Search for a chosen minimum direct gap among crystals that contain germanium

The search looks among 11 crystals that contain germanium for one with a minimum direct gap of 2.10 eV, within 0.10 eV. Each candidate is calculated in turn with rVV10 in Quantum ESPRESSO. The crystal structures had been relaxed with PBE before these calculations.

The table lists the candidates with their known mean atomic mass.

| candidate | mean atomic mass (u) |
|---|---|
| Si3Ge (R3m) | 39 |
| ZrSi4GeN8 (Pm) | 28 |
| Hf3GeO8 (C2) | 61 |
| GeSiC2 (R3m) | 31 |
| Si3GeO8 (C2) | 24 |
| GeSn3O8 (P-4m2) | 46 |
| Ge2SiN4 (P2_1/m) | 33 |
| Si2GeN4 (Cc) | 26 |
| Ti3GeO8 (C2) | 29 |
| SiGe (P6_3mc) | 50 |
| SiGeO4 (P2_1) | 27 |

The search was guided by earlier results for crystals that contain germanium. In these, the minimum direct gap is mostly smaller where the mean atomic mass is higher.

The first candidate is Ti3GeO8. Its minimum direct gap is 3.51 eV. The result is too high. The next crystal, GeSn3O8, has a higher mean atomic mass of 46 u. It yields 1.17 eV. A straight line through the two latest results points to a mean atomic mass near 39 u. Si3Ge has a mean atomic mass of 39 u, the closest among those left. The result is 1.06 eV. Si3Ge does not follow the rule of thumb. Its result lies further from the target. Other factors besides the mean atomic mass play a part. The search continues. Since the value fell short of the target, GeSiC2, with its lower mean atomic mass of 31 u, was taken next, giving 2.16 eV. The search ends with GeSiC2. Its value of 2.16 eV meets the target.